The aim is to find, among 13 single layers, a crystal whose electron affinity is 2.814 eV to within 0.050 eV. Each candidate is calculated in turn with optB88-vdW using SIESTA 5.4.2. The crystal structures were relaxed beforehand with PBE+D3(BJ).

From earlier calculations, the band gap of each candidate is already known:

| candidate | band gap (eV) |
|---|---|
| BiSbTeSe2 | 0.98 |
| MoSeS | 1.61 |
| HfS3 | 1.07 |
| Pt2Se3S | 0.25 |
| Zr3HfS8 | 1.06 |
| SnS2 | 1.49 |
| WMo2S6 | 1.72 |
| Sc2Te2Se | 0.22 |
| BiSbTe3 | 0.94 |
| ZrSnS4 | 0.18 |
| Hg2GeO4 | 2.61 |
| In2SeS | 1.76 |
| LaYI2O2 | 3.59 |

Among single layers, earlier results indicate that a larger band gap usually goes with a smaller electron affinity. That trend is used to guide the search.

Starting with Sc2Te2Se, the calculation gives 5.051 eV.

As the result lies above the target, the search continues with Hg2GeO4, where the band gap is larger at 2.61 eV, and obtains 4.116 eV.

Being too high, this calls for a candidate with a band gap that is larger. LaYI2O2, at 3.59 eV, gives 2.785 eV.

The result for LaYI2O2 is 2.785 eV, close enough to 2.814 eV, so the search stops there after three runs.